The goal is to find the biaxial strain in the (100) plane at which the volume per atom of NbMo (Cmmm) comes to 16.504 Å³, give or take 0.050 Å³. The tool for this is PBE, run in ABINIT. Runs were possible at a fixed set of values, namely -1.5, 0, +1.5 and +3 %.

A first run at 0 % returns 16.829 Å³. The result is too high. Basic physics says that stretching a crystal usually gives it more volume. This makes -1.5 % the sensible next setting. It returns 16.523 Å³. That is within the tolerance, so the search ends here.